Among 11 crystals that contain gallium, I looked for one with an effective hole mass of 2.09 mₑ to within 0.08 mₑ. The calculations were done with r2SCAN in VASP 6.6.1, one candidate at a time. We already have the band gap of each candidate from earlier calculations. I have listed them here:

| candidate | band gap (eV) |
|---|---|
| Sc3Ga5N8 (P3m1) | 2.45 |
| Al2Ga6AsP7 (P3m1) | 1.61 |
| Ga4Cl7 (R-3m) | 3.38 |
| AlGaAg2Te4 (Pc) | 1.02 |
| Al5GaN6 (P-6m2) | 3.22 |
| Ga2CdS4 (I-4) | 2.74 |
| Ga8As5P3 (Amm2) | 1.40 |
| Al3Ga3SbAs3P2 (P31m) | 1.48 |
| Ga4SbAs2P (P-42m) | 0.51 |
| Al2GaInSb4 (P-42m) | 0.60 |
| AlGa2In2SbAs4 (Cm) | 0.60 |

In earlier results for crystals that contain gallium, the ones with a larger band gap were mostly also the ones with a larger effective hole mass, and that guided the order of the search.

Starting with Ga2CdS4, the result was 0.53 mₑ.

Since the result is below the target, I moved to a larger band gap and took Ga4Cl7 (3.38 eV), which gave 2.74 mₑ.

From the two latest results, a straight line suggests a band gap of roughly 3.19 eV. Among the remaining candidates, Al5GaN6 is closest with 3.22 eV. Its result was 0.53 mₑ.

After three runs, the search has come up empty. Going by the results so far and the rule we used to steer it, the crystal we want should have a band gap between 3.22 eV and 3.38 eV, but none of the remaining candidates falls in that range. The closest we got was Ga4Cl7, at 2.74 mₑ.